We want the biaxial strain in the (001) plane that brings the minimum direct gap of LuTa2InO8 (P2) to 5.430 eV. A deviation of up to 0.010 eV is accepted. The runs use HSE06@PBE, in GPAW. Structural relaxation was done first, with r2SCAN, not with the method used for the values here. Only a fixed set of settings is allowed: -1.5, 0, +1.5 and +3 %.

The first run is at −1.5 %. It gives 5.722 eV.

Starting at an extreme setting gave a value that was too high. Only one direction is now open. The next run uses 0 % and returns 5.636 eV.

On a straight line through the last two results, the target lies at about +3.6 %. At +3 %, the nearest available setting, we get 5.424 eV.

The target is met, so the search finishes.